The volume per atom of GeBiSb3S7 (P3m1) as a function of pressure

For GeBiSb3S7 (P3m1), which pressure brings the volume per atom to 23.293 Å³, give or take 0.050 Å³? We find out by running r2SCAN+rVV10 in the unnamed plane-wave code. Calculations can be done at 0, 0.5, 1 and 2 GPa and at no other settings.

At 0.5 GPa, the first result is 23.581 Å³. So far the result is too high. We know that pressure lowers the volume per atom. That points us to 2 GPa, and this run gives 22.838 Å³. Going by a straight line through the two latest runs, the target sits at about 1.08 GPa. We run at 1 GPa and obtain 23.305 Å³. This is within the tolerance, and no further runs are needed.